Searching among films that contain oxygen for a given minimum direct gap

The search looks among 15 films that contain oxygen for one with a minimum direct gap of 0.6 eV, to within 0.1 eV. Candidates are calculated one after the other with PBE in VASP.

The candidates and their mean nearest-neighbour distance, as found in earlier calculations, are as follows.

\begin{tabular}{lrrr}
\hline
candidate & crystal structure & film & mean nearest-neighbour distance (Å) \\
\hline
Li2CO3(001) & C2/c & 5.8 Å & 1.4922 \\
Mg3Zn2O5(001) & Immm & 22.7 Å & 2.1039 \\
ZrO2(100) & Pca2\_1 & 5.3 Å & 2.0191 \\
PbCO3(001) & Pnma & 4.3 Å & 1.5259 \\
HfGeO4(001) & I4\_1/a & 10.6 Å & 1.8481 \\
Mg2SO(110) & P4/mmm & 14.6 Å & 2.2081 \\
Ga3InO6(0001) & – & 9 Å, In at the surface & 1.9369 \\
La2MgTiO6(010) & P2\_1/c & 5.7 Å & 2.0083 \\
ZrTiO4(110) & Pmc2\_1 & 7.2 Å & 1.8838 \\
Ga2O3(10-11) & R-3c & 4.2 Å & 1.8203 \\
MgZn3O4(10-10) & – & 11 Å, Mg at the surface & 1.9485 \\
Cs2O(11-20) & R-3m & 10.6 Å & 2.7196 \\
ZnBeO2(110) & I-42d & 4.6 Å & 1.6520 \\
WPbO4(001) & I4\_1/a & 12.2 Å & 1.9315 \\
Li2ZrO3(010) & C2/c & 4.5 Å & 2.0384 \\
\hline
\end{tabular}

For films that contain oxygen, earlier results suggest that the minimum direct gap is mostly smaller where the mean nearest-neighbour distance is larger. The choice of candidates follows this trend.

The calculation for Ga3InO6(0001), the first candidate, gives 1.7 eV. Too high, so Mg3Zn2O5(001) is tried next, with a larger mean nearest-neighbour distance of 2.1039 Å. Its result is 1.3 eV. That is too high, so a crystal with a larger mean nearest-neighbour distance comes next: Mg2SO(110), whose mean nearest-neighbour distance is 2.2081 Å. It gives 3.1 eV. With Mg2SO(110), the value moved the wrong way despite the rule of thumb, showing that the mean nearest-neighbour distance alone does not decide the outcome. The search continues from here. To bring the value down, a crystal with a larger mean nearest-neighbour distance is chosen: Cs2O(11-20), at 2.7196 Å. It gives 0.6 eV. With this result the target is met, and the search among the crystals is complete.